The aim is to find the share of Hf replaced by Zr that brings the band gap of HfNiSn (half-Heusler) to 0.378 eV, to within 0.006 eV. Calculations use PBEsol in VASP. We can run at 0, 25, 50, 75 and 100 % only.

The first run, at 25 %, gives 0.413 eV. Too high so far. To find the right direction, a second run at 50 % is made, giving 0.440 eV. The last step did not help, so the other side is tried at 0 %, giving 0.382 eV. That is close enough to the target of 0.378 eV, and the search stops here.